### Finding the biaxial strain in the (001) plane that gives AlAs (zinc blende) a chosen volume per atom

For AlAs (zinc blende), we look for the biaxial strain in the (001) plane at which the volume per atom equals 22.76 Å³ within 0.04 Å³. Each run uses PBE in Quantum ESPRESSO. The calculations cover only the settings -3, -2, -1 and 0 %.

We begin at 0 % and obtain 23.56 Å³. So far the value is too high. Given that stretching a crystal usually gives it more volume, the search turns to −1 %, where the calculation yields 23.31 Å³. A linear estimate from the last two runs places the target near −3.2 %. We run at −3 %, the closest available setting, and obtain 22.78 Å³. This lies within the tolerance, and the search ends after three runs.

The table that follows records each of these runs, arranged in the order in which they took place.

```
strain (%)  volume per atom (Å³)
0                          23.56
−1                         23.31
−3                         22.78
```